Tuning the static permittivity of AlBN2 (Pmc2_1) by strain along [100] under uniaxial stress

Target: a static permittivity of 10.77 for AlBN2 (Pmc2_1), within 0.10. Setting: strain along [100] under uniaxial stress. Method: PBEsol in VASP. Calculations are available only at 0, +1, +2 and +3 %.

At 0 %, the result is 10.37. The search began at an end of the available settings. That result falls short of the target. The next candidate is +1 %, on the only side left. It yields 10.81. The result lies within the tolerance. The search ends after two runs.